## Share of Si replaced by Ge and the lattice parameter a of CdSiAsP (Cc)

This search looked for the share of Si replaced by Ge that brought the lattice parameter a of CdSiAsP (Cc) to 8.314 Å, within 0.005 Å, using r2SCAN calculations in VASP 6.6.1. Runs were possible only at 0, 25, 50, 75 and 100 %.

At 25 %, the first result was 8.243 Å. The result lay below the target, and a second point was needed to find the direction. At 50 % the value was 8.266 Å. Continuing the same way, the next run was made at 75 %, giving 8.289 Å. The step had been in the right direction but too short. A run at 100 %, further along, gave 8.311 Å. The result matched the target of 8.314 Å within the tolerance, and no further runs were made.